This entry seeks a crystal with a band gap of 3.042 eV, within 0.100 eV, among 10 crystals that contain nitrogen. Each candidate is calculated in turn with r2SCAN, using Quantum ESPRESSO. All structures used here had first been relaxed with PBE+D3(BJ).

The known mean atomic masses of the candidates are as follows.

| candidate | mean atomic mass (u) |
|---|---|
| Ti2BrN2F (Pmm2) | 37.1 |
| AlB3PN3 (Pmm2) | 16.6 |
| AgH2N (P4_2/ncm) | 31.0 |
| AlB5N6 (P-6m2) | 13.8 |
| HfTi3N4Cl4 (Cmm2) | 43.3 |
| ZrIN (Pmmn) | 77.4 |
| ScB7N8 (Amm2) | 14.5 |
| AlB3N4 (Pmm2) | 14.4 |
| LiH2N (P4_2/ncm) | 5.7 |
| AlB5P3N3 (Cm) | 18.0 |

Among crystals that contain nitrogen, a higher mean atomic mass has mostly gone with a smaller band gap in earlier results, and the choice is guided by this.

Starting with Ti2BrN2F, one obtains 0.977 eV. With the result below the target, LiH2N follows, having a mean atomic mass of 5.7 u, which is lower. Its result is 3.974 eV. A straight line through the last two results puts the target at a mean atomic mass of about 15.5 u. Of the candidates left, ScB7N8 comes nearest (14.5 u), and it gives 1.970 eV. A linear estimate from the last two results places the target near a mean atomic mass of 9.8 u. The closest remaining candidate is AlB5N6, at 13.8 u, which yields 3.012 eV. As the value meets the target of 3.042 eV within the tolerance, the search ends with this crystal.